Which pressure brings the maximum zone-centre phonon frequency without LO shift of NaMoS3 (cubic perovskite) to 398 cm⁻¹ within 4 cm⁻¹? Runs with MACE-MPA-0 in MACE 0.3.16 answer this. We can only run the calculations at 0, 1.5, 3 and 6 GPa.

The first run, at 0 GPa, gives 328 cm⁻¹. The first run used an end setting and gave a value that was too low. Only settings on one side remain. The next is 3 GPa, which gives 365 cm⁻¹. A straight line through the last two runs reaches the target near 5.7 GPa. The closest available setting is 6 GPa, which gives 400 cm⁻¹. The value is close enough. The search ends after three runs.